Which strain along [001] under uniaxial stress gives Si (I-43m) the mean nearest-neighbour distance we want?

For Si (I-43m), the aim is a mean nearest-neighbour distance of 2.3303 Å, within 0.0006 Å. The question is what strain along [001] under uniaxial stress gets there, and LDA calculations in GPAW answer it. Not every setting is open to calculation. Runs can be carried out at 0, +1.2, +2.4 and +3.6 % only.

To begin with, a calculation at +3.6 % yields 2.3431 Å. The result so far is too high, and physics points the way: stretching a crystal usually moves its atoms apart. Moving accordingly to +2.4 % gives 2.3390 Å. Going by a straight line through the last two runs, the target should be near -0.1 %. The nearest setting, 0 %, produces 2.3302 Å. That meets the target within the tolerance, so no further runs are needed.